For ZrTiSi2 (Pmn2_1), the task is to find the biaxial strain in the (001) plane at which the mean nearest-neighbour distance comes to 2.5272 Å, give or take 0.0020 Å. The runs were done with PBE in VASP. Keep in mind that we can only run the calculations at -2.4, -1.6, -0.8 and 0 %, so the answer has to be one of those settings.

The first run, at -2.4 %, gives 2.5093 Å. The current result is too low, and stretching a crystal usually moves its atoms apart. Putting those two together, the next setting to try was -0.8 %. It gave 2.5350 Å. A linear estimate from the last two runs suggests -1.29 %. I ran the nearest available setting, -1.6 %, and got 2.5227 Å. Neither -1.6 % nor -0.8 % gives a value within the tolerance, although the target of 2.5272 Å lies between their results and they are adjacent settings. The closest is -1.6 %, with 2.5227 Å. A linear estimate places the target at about -1.31 %.